Problem: at which biaxial strain in the (0001) plane does the density of AlGa2InO6 (R3) reach 6.203 g/cm³, to within 0.020 g/cm³? This is answered by calculations with PBE in VASP 6.6.1. Restrict the search to -3, -2, -1 and 0 %, since these are the only settings at which runs can be carried out.

Run 1 at 0 %: 6.009 g/cm³. So far the result is too low, and stretching a crystal usually lowers its density. This points to -2 %, where we obtain 6.167 g/cm³.

The last step went the right way but not far enough, so we go on to -3 %. It gives 6.248 g/cm³. Between the neighbouring settings -3 % and -2 % the result passes 6.203 g/cm³, but neither comes within the tolerance. The best available is -2 %, giving 6.167 g/cm³. Drawing a straight line between the two results, the target would be reached at about -2.4 %.